Search among crystals of space group Pm-3m for a target transverse speed of sound

We have been working through 12 crystals of space group Pm-3m to find one with a transverse speed of sound of 3.307 km/s, within 0.090 km/s, by calculating the transverse speed of sound of each candidate in turn with PBEsol in the unnamed plane-wave code. The table below gives the mean atomic mass of each candidate, which was known before the search began.

| candidate | mean atomic mass (u) |
|---|---|
| La3MgO | 91.41 |
| La3YO | 104.33 |
| MgHf3N4 | 76.98 |
| Sr3NiO4 | 48.19 |
| Ti3TaC4 | 46.57 |
| Co4N | 49.95 |
| HfTa3C4 | 96.17 |
| Y3MgN | 61.01 |
| Ta3AlC | 116.37 |
| HfIn3N4 | 72.37 |
| MgSc3O | 35.03 |
| Zr3HfCN3 | 63.27 |

Within crystals of space group Pm-3m, earlier results show the mean atomic mass and the transverse speed of sound moving in opposite directions for the most part, with a higher mean atomic mass mostly meaning a lower transverse speed of sound, and this informed the order of the search.

A first calculation, for MgSc3O, yielded a transverse speed of sound of 4.475 km/s. The result was too high. We therefore chose a candidate with a higher mean atomic mass, Y3MgN with 61.01 u, and obtained 3.357 km/s. That matches the target of 3.307 km/s, and the search was complete.